At which pressure does the lattice parameter c of Hf4Ta3 (Imm2) reach 20.232 Å, to within 0.030 Å? Calculations with AM05 in SIESTA 5.4.2 answer the question. The available runs cover 0, 3, 6 and 12 GPa and nothing in between.

At 0 GPa, the first calculation yields 20.458 Å. The value so far is too high. Since pressure usually shortens the lattice parameters, the next setting to try is 3 GPa, which gives 20.300 Å. That step went the right way but not far enough, so the next run goes further, to 6 GPa. It gives 20.157 Å. Between 3 GPa and 6 GPa, neighbours among the available settings, the results bracket the target of 20.232 Å without either landing inside the tolerance. 3 GPa comes closest, at 20.300 Å. Linear interpolation places the target at about 4.4 GPa.